## Setting pressure to reach a given minimum direct gap in Hf3TiO8 (P-4m2)

Hf3TiO8 (P-4m2): vary pressure until the minimum direct gap is 4.606 eV (tolerance 0.008 eV). Calculated with PBE0 using VASP 6.6.1. Geometry from a prior relaxation with PBE. Runs are available only at 0, 4, 8, 12 and 16 GPa.

Start at 0 GPa. Result: 4.479 eV.

Result of the first run is below the target. That run already sat at the limit of the range, so the search can only move one way. 8 GPa gives 4.565 eV.

From a linear fit to the last two runs, target near 11.8 GPa. Closest setting 12 GPa gives 4.606 eV.

That meets the tolerance. No further runs needed.